### A search over the biaxial strain in the (0001) plane for a wanted density of HfSiO4 (R-3m)

We look for the biaxial strain in the (0001) plane that brings the density of HfSiO4 (R-3m) to 3.220 g/cm³ within 0.004 g/cm³, calculating with PBE in Quantum ESPRESSO. Within this protocol, a run can be made at each of -1.5, -0.75, 0, +0.75 and +1.5 %, and at no setting outside this list.

The first run, at −1.5 %, gives 3.262 g/cm³.

So far the result is too high. It is known that stretching a crystal usually lowers its density. The search therefore continues with −0.75 %, and the calculation returns 3.241 g/cm³.

A linear estimate from the last two points puts the target near 0.00 %, so the run is made at 0 %, the closest setting available, and gives 3.221 g/cm³.

The result lies close enough to the target of 3.220 g/cm³, and the search stops after three runs.